Which of these 13 crystals of space group Fm-3m has a refractive index of 2.00, within 0.03? To find out, I calculate the refractive index for one candidate at a time with PBEsol in Quantum ESPRESSO. We already have the band gap of each candidate from earlier calculations. I have listed them here:

| candidate | band gap (eV) |
|---|---|
| Cs2YAgCl6 | 3.696 |
| Rb2LaAgCl6 | 3.290 |
| Ba2ZnMoO6 | 2.240 |
| Cs2PtCl6 | 1.938 |
| Rb2PtH6 | 3.919 |
| Ba2YNbO6 | 3.041 |
| BaCaLi2H6 | 1.659 |
| Rb2SnCl6 | 2.427 |
| Cs2NaScI6 | 2.218 |
| Cs2PtF6 | 2.725 |
| Cs2NaInF6 | 5.569 |
| Rb2SiF6 | 7.247 |
| Na2LiAlH6 | 2.480 |

Among crystals of space group Fm-3m, a larger band gap has mostly gone with a lower refractive index in earlier results. That helped decide which candidate to try. The first candidate was Rb2SnCl6, with a refractive index of 1.73. Too low, so the search moved to a smaller band gap. The next candidate, BaCaLi2H6 with 1.659 eV, gave 2.34. From the two latest results, a straight line suggests a band gap of roughly 2.087 eV. Among the remaining candidates, Cs2NaScI6 is closest with 2.218 eV. Its result was 2.01. Since that is close enough to 2.00, this crystal is the one the search was meant to find, and the search ends after three runs.